The task is to find the share of C replaced by Si at which the volume per atom of C (P6_3/mmc) reaches 17.648 Å³, within 0.700 Å³. MACE-MPA-0 calculations in MACE provide the answer. The setup permits calculations at 0, 37.5, 62.5, 87.5 and 100 % and at no other settings.

The first run, at 62.5 %, gives 12.198 Å³. That is too low, and one run does not show which way to go, so the second run uses 100 %. It gives 20.499 Å³. The straight line through the two latest runs hits the target at about 87 %. We take 87.5 %, the nearest setting, and obtain 17.991 Å³. That result meets the tolerance, and the search ends after three runs.